We look for the strain along [0001] under uniaxial stress that brings the mean nearest-neighbour distance of Si7GeSnC7 (P3m1) to 1.934 Å, allowing a deviation of 0.001 Å. The runs are PBEsol calculations carried out in Quantum ESPRESSO 7.5. Calculations are available only at -1, -0.5, 0, +0.5 and +1 %, so the answer has to be chosen from among these settings.

We begin at -0.5 % and obtain 1.925 Å. The result up to now is too low. It is known that stretching a crystal usually moves its atoms apart, so the setting should be changed in that sense, and we therefore try 0 %, obtaining 1.929 Å. A straight line through the last two runs reaches the target at about +0.62 %. The nearest available setting is +0.5 %, which gives 1.934 Å. Since this lies within the tolerance of the target value, we stop here, having made three runs in total.